Calculations with PBEsol in the unnamed code, done for one candidate at a time, are used to find which of 11 tin-doped crystals has a substitution energy of 1.43 eV, within 0.07 eV. The table below lists the distance to the site's neighbours of each candidate, taken from earlier calculations.

| candidate | crystal structure | defect | mean distance to neighbours (Å) |
|---|---|---|---|
| GaBi | zinc blende | Sn-doped, cell of 32 atoms | 2.6280 |
| Al4Ga4As5P3 | Pm | Sn-doped, cell of 32 atoms | 2.5903 |
| Zr2TaNb5N5 | Pmm2 | Sn-doped, cell of 26 atoms | 2.3304 |
| FeCo2Si | Heusler | Sn-doped, cell of 32 atoms | 2.5262 |
| Al5NiCu2Ag2 | Cm | Sn-doped, cell of 30 atoms | 2.7034 |
| AlInSbP | R3m | Sn-doped, cell of 28 atoms | 2.6763 |
| AlIn4Sb2P3 | R3m | Sn-doped, cell of 30 atoms | 2.6629 |
| ZnGeAs2 | I-42d | Sn-doped, cell of 32 atoms | 2.5947 |
| Th2SbN2 | I4/mmm | Sn-doped, −2% biaxial strain in the (001) plane, cell of 25 atoms | 3.8174 |
| PdSe2 | Pa-3 | Sn-doped, cell of 24 atoms | 2.8266 |
| Al6Ge5 | R-3c | Sn-doped, cell of 44 atoms | 2.7770 |

Among tin-doped crystals, a larger distance to the site's neighbours has mostly gone with a lower substitution energy in earlier results, and the search uses this as a guide.

Starting with Sn-doped AlInSbP, the calculation gives 0.48 eV.

The next candidate, Sn-doped Zr2TaNb5N5, has a smaller distance to the site's neighbours (2.3304 Å), as the last result was too low. It gives 3.89 eV.

A straight line through the last two results puts the target at a distance to the site's neighbours of about 2.5799 Å. Of the candidates left, Sn-doped Al4Ga4As5P3 comes nearest (2.5903 Å), and it gives 1.30 eV.

With the value below the target, Sn-doped FeCo2Si is tried next for its smaller distance to the site's neighbours of 2.5262 Å. The result is 1.87 eV.

After four runs, the search ends without a match. The results and the guiding rule place the distance to the site's neighbours of the wanted crystal between 2.5262 Å and 2.5903 Å, but no candidate not yet tried lies in that interval. Closest result: Sn-doped Al4Ga4As5P3, with 1.30 eV.